# Which of the films that contain antimony has the required electron affinity

Among 11 films that contain antimony, we seek one whose electron affinity is 4.171 eV, to within 0.040 eV. Each candidate is calculated in turn with r2SCAN, using VASP. Earlier calculations provide the band gap for every candidate. These values are collected below.

| candidate | crystal structure | film | band gap (eV) |
|---|---|---|---|
| AlGa2Sb2As(100) | Imm2 | 6.4 Å | 0.2 |
| Al3Ga3Sb2As3P(010) | Cm | 12.3 Å | 1.1 |
| In3SbAsP(100) | Imm2 | 4.4 Å | 1.3 |
| Ga4SbAsP2(11-20) | R3m | 10.2 Å | 0.9 |
| AlGa2InSb4(11-20) | R3m | 8.8 Å | 1.0 |
| GaIn2Sb2As(010) | Imm2 | 6.6 Å | 0.2 |
| InCdSbS(11-20) | R3m | 8.8 Å | 1.5 |
| Sr2GaSbO6(100) | I4/m | 8.3 Å | 1.7 |
| In3Sb2As(010) | Imm2 | 13.5 Å | 0.6 |
| AlGa2SbAs2(11-20) | P3m1 | 10.3 Å | 0.9 |
| KCdSb(100) | P4/nmm | 4.8 Å | 0.9 |

The choice is guided by a tendency seen in earlier results for films that contain antimony: a larger band gap mostly goes with a smaller electron affinity. The first candidate is In3SbAsP(100). Its electron affinity comes out as 3.694 eV. This is too low, so a crystal with a smaller band gap is taken next: AlGa2InSb4(11-20), with a band gap of 1.0 eV. It gives 3.895 eV. The last two results suggest, on a straight line, a band gap of about 0.6 eV. We therefore calculate In3Sb2As(010), whose band gap of 0.6 eV is the closest remaining, and obtain 4.223 eV. This is too high, so a crystal with a larger band gap is taken next: Ga4SbAsP2(11-20), with a band gap of 0.9 eV. It gives 4.172 eV. The value is within the tolerance of the target, and this crystal is the one sought.